A crystal with a substitution energy of -0.775 eV, within 0.070 eV, is sought among 9 silicon-doped crystals that contain aluminium. One candidate at a time is calculated with PBEsol in VASP 6.6.1. For each candidate, the distance to the site's neighbours has been calculated before. These values are summarised in the table that follows.

```
candidate,crystal structure,defect,mean distance to neighbours (Å)
Sc2Al,P6_3/mmc,"Si-doped, cell of 36 atoms",3.0125
AlGaInN3,P3m1,"Si-doped, cell of 24 atoms",1.8106
LaYAl2O6,R32,"Si-doped, cell of 40 atoms",1.7996
AlGaIn2Sb3As,Amm2,"Si-doped, cell of 32 atoms",2.5793
Al4SbAs2P,R3m,"Si-doped, cell of 32 atoms",2.4214
Al3AsPN,P3m1,"Si-doped, cell of 24 atoms",2.3596
Al2PN,P3m1,"Si-doped, cell of 36 atoms",2.3495
AlGa2AsN2,P3m1,"Si-doped, cell of 24 atoms",2.2665
Al4GaSb2As3,R3m,"Si-doped, cell of 30 atoms",2.4127
```

Among silicon-doped crystals that contain aluminium, a larger distance to the site's neighbours mostly goes with a lower substitution energy. This is known from earlier results. We use it to choose the next candidate.

1. Starting with Si-doped AlGaInN3, the result is 1.550 eV.
2. The value lies above the target. The next choice is Si-doped AlGaIn2Sb3As, with a larger distance to the site's neighbours of 2.5793 Å. It gives 1.127 eV.
3. The result is above the target. A larger distance to the site's neighbours is chosen next: Si-doped Sc2Al, with 3.0125 Å, which gives -0.730 eV.

This value is within the tolerance. The search ends with this crystal, after three runs.